I searched for the share of Si replaced by Ge at which the lattice parameter c of Si5SnC6 (Cm) comes to 5.6556 Å, with a tolerance of 0.0100 Å, running PET-OMAD-S in UPET. My runs are limited to 0, 20, 60, 80 and 100 %, with nothing in between.

I started at 20 % and got 5.5304 Å.
That is too low, and one run doesn't tell me which way to go, so I made a second run at 60 %. It gives 5.6089 Å.
Fitting a straight line to the last two points puts the target near 84 %, so I ran the closest available setting, 80 %, and got 5.6541 Å.
With 5.6541 Å at 80 %, the target of 5.6556 Å is met after three runs.

The table below lists all of these runs in the order I ran them.

| share replaced (%) | c (Å) |
|---|---|
| 20 | 5.5304 |
| 60 | 5.6089 |
| 80 | 5.6541 |